Using PBEsol in Quantum ESPRESSO 7.5, the biaxial strain in the (0001) plane is varied until the elastic constant C12 of SiGe (wurtzite) lies within 1.00 GPa of 23.79 GPa. Runs are possible at 0, +1.2, +2.4 and +3.6 % only, so the answer has to be one of these settings.

The first run, at +2.4 %, gives 30.20 GPa.

The result lies above the target. To find out which way to move, the next run is made at +1.2 %, which gives 38.10 GPa.

From a linear estimate through the last two runs, the target lies near +3.4 %, so the next run is at +3.6 %, the closest setting available. It gives 24.10 GPa.

With this value inside the tolerance, the search stops after three runs.